The target is an electron affinity of 4.03 eV with a tolerance of 0.05 eV, among 11 films that contain arsenic. Calculations use MS2 in GPAW, one candidate at a time. Structure relaxation had been done beforehand with PBEsol.

Each candidate's band gap is already available from earlier calculations, as shown here.

| candidate | crystal structure | film | band gap (eV) |
|---|---|---|---|
| Ga3SbAsP(11-20) | P3m1 | 8.1 Å | 0.97 |
| GaAlAs2(11-20) | R3m | 4.0 Å | 1.94 |
| Cd2AsI(11-20) | R3m | 4.5 Å | 2.37 |
| Ga3AsP2(100) | I-4m2 | 5.8 Å | 0.36 |
| AlGa2As2N(100) | I-4m2 | 3.7 Å | 0.63 |
| K4ZnAsP(11-20) | R3m | 11.3 Å | 0.81 |
| Ga2SbAs(110) | – | 8 Å, Sb at the surface | 0.55 |
| Ga2AsP(110) | – | 8 Å, P at the surface | 1.29 |
| AlGaAsP(010) | Pmc2_1 | 13.6 Å | 1.32 |
| In3SbAs2(11-20) | P3m1 | 6.6 Å | 0.33 |
| InAs(110) | zinc blende | 12.9 Å | 0.80 |

In earlier results on films that contain arsenic, the electron affinity was mostly smaller for those with a larger band gap. This trend guides the choice.

The first calculation, for AlGa2As2N(100), gives an electron affinity of 4.36 eV. This is too high, so the next candidate has a larger band gap: Ga3SbAsP(11-20), at 0.97 eV. It gives 4.08 eV. The result meets the target, so this crystal ends the search.